This search looks among 10 films that contain antimony for an electron affinity of 4.26 eV within 0.04 eV. Each candidate is calculated in turn with HSE06 in VASP 6.6.1. All structures come from an earlier relaxation with r2SCAN. Each candidate's band gap, taken from earlier calculations, appears in the following table.

| candidate | crystal structure | film | band gap (eV) |
|---|---|---|---|
| In5Sb3As2(11-20) | R3m | 4.5 Å | 1.8 |
| Al4GaSb5(100) | Imm2 | 6.5 Å | 0.6 |
| CaMg2Sb2(10-11) | P-3m1 | 7.1 Å | 1.7 |
| In3SbAs2(100) | I-4m2 | 6.6 Å | 0.8 |
| GaIn4Sb3As2(010) | Cm | 4.4 Å | 1.8 |
| Al2InSb3(100) | I-4m2 | 6.7 Å | 0.6 |
| InCdSbS(11-20) | R3m | 8.8 Å | 1.8 |
| Al2GaInSb4(010) | Cm | 4.4 Å | 1.8 |
| GaIn2Sb2As(11-20) | P3m1 | 6.6 Å | 0.8 |
| GaSb(110) | zinc blende | 11.0 Å | 1.1 |

For films that contain antimony, earlier results indicate that electron affinity mostly falls where band gap is larger. The search uses this to pick candidates.

Starting with Al4GaSb5(100), the calculation gives 4.68 eV.

Too high. Next is GaSb(110), whose band gap of 1.1 eV is larger, with a result of 3.75 eV.

Too low. Next is In3SbAs2(100), whose band gap of 0.8 eV is smaller, with a result of 4.25 eV.

Being within the tolerance, this crystal concludes the search.